Selecting a candidate by surface energy from films that contain iridium

To find which of 14 films that contain iridium reaches a surface energy of 2.6 J/m² (within 0.1 J/m²), candidates were run one by one with r2SCAN in VASP. Known values of the mean nearest-neighbour distance, from earlier calculations, are as follows.

```
candidate       crystal structure    film  mean nearest-neighbour distance (Å)
IrSi(001)                   P2_13   4.7 Å                                2.393
IrRuO4(010)                  Cmmm   9.5 Å                                1.944
CdIr4(10-11)                 R-3m   9.5 Å                                2.651
IrMo(001)                    Pmma  19.2 Å                                2.706
MgIr2Si(110)              Heusler   6.3 Å                                2.532
IrWO4(010)                   Cmmm  10.0 Å                                1.962
NiIrSi2(100)               Pmn2_1   5.2 Å                                2.288
LaIrGe3(100)                 I4mm   6.6 Å                                2.579
PdIrGe(100)                P4/nmm   3.8 Å                                2.489
PdIr5(10-10)                P-3m1   9.4 Å                                2.646
Zr2Ir(101)                 I4/mcm   4.3 Å                                2.593
PtIrSi2(100)               Pmn2_1   3.5 Å                                2.368
PtIrGe2(100)               Pmn2_1   5.5 Å                                2.443
NiIrSi4(11-20)               R-3m   3.9 Å                                2.290
```

Guided by earlier results for films that contain iridium, where a larger mean nearest-neighbour distance mostly came with a higher surface energy, the search picks candidates accordingly.

PdIrGe(100) was calculated first and gives 1.6 J/m². Since the result falls short, IrMo(001) is chosen for its larger mean nearest-neighbour distance of 2.706 Å. Result: 2.6 J/m². At 2.6 J/m², IrMo(001) satisfies the target in two runs.